### Progress on finding the biaxial strain in the (10-10) plane that gives Al4C3 (R-3m) the wanted minimum direct gap

The question for this part of the work was at what biaxial strain in the (10-10) plane the minimum direct gap of Al4C3 (R-3m) comes to 1.851 eV, within 0.010 eV. We answered it with PBEsol calculations in VASP. Only the settings -3, -2, -1 and 0 % were available for runs, and no values between them have been computed.

A first run at 0 % yielded 1.921 eV. Since the first result was too high and had come from a setting at the edge of the range, every remaining candidate lay on a single side of it. The search moved to −2 %, and this run gave 1.776 eV. Drawing a straight line through the two most recent results puts the target near −1.0 %. We therefore chose −1 %, which is as close as the settings allow, and found 1.853 eV. The result matches the target of 1.851 eV within the tolerance, and with three runs made the search was finished.

The following table gathers the runs covered so far and keeps them in the order in which they were done.

| strain (%) | minimum direct gap (eV) |
|---|---|
| 0 | 1.921 |
| −2 | 1.776 |
| −1 | 1.853 |